# Which strain along [111] under uniaxial stress gives MgS (zinc blende) the wanted mean nearest-neighbour distance

To find the strain along [111] under uniaxial stress at which the mean nearest-neighbour distance of MgS (zinc blende) is 2.4545 Å, within 0.0005 Å, I ran a series of calculations with PBE+D3(BJ) in CP2K. Runs are possible only at -0.75, 0, +0.75 and +1.5 %, so that is the set of settings to choose from.

My starting point was +0.75 %, and the result there was 2.4558 Å.

The value so far was too high, and since stretching a crystal usually moves its atoms apart, the next setting had to lie on the side that corrects this. I chose 0 %, which gave 2.4546 Å.

Since this lies within the tolerance, the search was complete after two runs.